The task is to find the strain along [001] under uniaxial stress at which ScInCu2O4 (C2/m) has a transverse strain of 0.358 %, within 0.040 %. Calculations with PBEsol, run in SIESTA 5.4.2, provide the answer. The available runs cover -1.5, -0.75, +0.75 and +1.5 % and nothing in between.

The first run, at +1.5 %, gives -0.360 %. The value so far is too low. Since a crystal that is stretched in one direction usually shrinks across it, the next setting to try is +0.75 %, which gives -0.181 %. The last two results, joined by a straight line, suggest about -1.51 %. At -1.5 %, the nearest setting on offer, the value is 0.385 %. This result falls inside the tolerance, and the search stops here.